Calculations with PBE in VASP 6.6.1 were used to locate the pressure at which the lattice parameter c of Ba2Au3Sb3O8 (R32) came to 10.9456 Å, within 0.0100 Å. Only the settings 0, 2.5, 5 and 7.5 GPa were available for the calculations.

At 2.5 GPa, the initial run resulted in 11.1062 Å. The next step followed from the fact that pressure usually shortens the lattice parameters. Given that the value so far was too high, 7.5 GPa was evaluated and produced 10.9393 Å. The target of 10.9456 Å was thus met within the tolerance, and no further runs were made.